The target is a band gap of 4.11 eV for Si3N4 (P6_3/m), within 0.01 eV, and the variable to adjust is the strain along [1-100] under uniaxial stress. Each run was a calculation with PBEsol in GPAW 26.7.0. Only a fixed set of settings was available for the calculations, namely -2.4, -1.2, 0, +1.2 and +2.4 %, so the answer has to be one of these.

Starting at 0 % gives a value of 4.17 eV. As the value is too high and the right direction is not yet known, the next run was at +2.4 %. It gives 4.27 eV. The last two runs, joined by a straight line, point to about -1.4 %. At -1.2 %, the closest setting to that, the value is 4.11 eV. This lies close enough to the target of 4.11 eV, and the search was therefore stopped after three runs.